For CeO2 (fluorite), we search for the biaxial strain in the (001) plane that brings the band gap to 1.84 eV, accepting any result within 0.01 eV. All runs use WC in FLEUR. The structures were not relaxed with the method used for these calculations. They come from an earlier relaxation with r2SCAN. Runs are available at -1.5, -0.75, 0, +0.75 and +1.5 % and at no other settings.

At 0 %, the starting point, the calculation yields 1.95 eV. That is above the target. To learn which way to go we need a second point, and at +1.5 % the result is 1.84 eV. With this result inside the tolerance, we stop after two runs.